This section records a search for the pressure that brings the density of GaB5P2N4 (Amm2) to 3.17 g/cm³, with a tolerance of 0.01 g/cm³. All runs use PBE+D3(BJ) in VASP 6.6.1. Calculations are available only at the following settings: 0, 1.5, 3 and 4.5 GPa.

Starting at 1.5 GPa, the result is 2.99 g/cm³. It is known that pressure raises the density. With the current value too low, the next run therefore uses 4.5 GPa and returns 3.17 g/cm³. As this falls within the tolerance, the search is complete.